We look for the strain along [010] under uniaxial stress at which Mg4Cd3O7 (Imm2) has a uniaxial stress of -0.500 GPa, within 0.090 GPa. The runs use LDA in CP2K 2026.2. Admissible settings: -1, -0.5, +0.5 and +1 %. No intermediate values can be computed.

First run: +0.5 %, result 0.461 GPa. The value so far is too high. Since more stretching needs more tensile stress, the next run uses -1 %. It gives -0.972 GPa. A straight line through the last two runs reaches the target at about -0.51 %. The nearest available setting is -0.5 %, which gives -0.475 GPa. The result lies within the tolerance, and the search stops here, after three runs.